**Band gap of W3MoSe2S6 (Imm2) as a function of biaxial strain in the (010) plane**

Calculations with LDA in SIESTA 5.4.2 are used to find the biaxial strain in the (010) plane that brings the band gap of W3MoSe2S6 (Imm2) to 0.811 eV within 0.020 eV. Calculations are available only at the following settings: -2, -1, 0, +1 and +2 %.

The search begins at 0 %, which gives 0.741 eV. With the value too low and only one run available, the correct direction is unknown. A run at −2 % gives 0.819 eV. This satisfies the tolerance, and the search is concluded.